# Finding the biaxial strain in the (100) plane that gives Ga3InSe4 (Cm) a chosen minimum direct gap

At which biaxial strain in the (100) plane does the minimum direct gap of Ga3InSe4 (Cm) come to 1.04 eV, within 0.04 eV? The following runs with HSE06@PBE in GPAW settle this. All structures were first relaxed with r2SCAN+D3(BJ) and then used as they were. In this workflow the setting can take the values -1.6, -0.8, 0, +0.8 and +1.6 % and nothing in between.

We start at −0.8 % and obtain 1.61 eV. The value is too high. With only one run we cannot tell the direction, so we try 0 % next and get 1.41 eV. Drawing a straight line through the last two results, we expect the target near +1.48 %. We run the closest available setting, +1.6 %, and get 1.02 eV. With 1.02 eV at +1.6 %, the target is met, after three runs.

The following table gives each run from the steps above, in the order in which they were made.

| strain (%) | minimum direct gap (eV) |
|---|---|
| −0.8 | 1.61 |
| 0 | 1.41 |
| 1.6 | 1.02 |